Choosing the pressure at which SnS2 (CdI2 type) attains a required density

For SnS2 (CdI2 type), which pressure gives a density of 4.491 g/cm³, within 0.010 g/cm³? We answer this with calculations in VASP, using r2SCAN+D3(BJ). Only the settings 0, 0.5, 1 and 1.5 GPa are available for calculation.

Starting at 0 GPa, we obtain 4.409 g/cm³. The current value is too low. It is known that pressure raises the density, so the appropriate next step is 1 GPa, for which the value is 4.557 g/cm³.

Drawing a straight line through the last two results, we expect the target at about 0.55 GPa. The nearest setting we can use is 0.5 GPa. It gives 4.488 g/cm³. This is within the tolerance of the target, and the search is complete.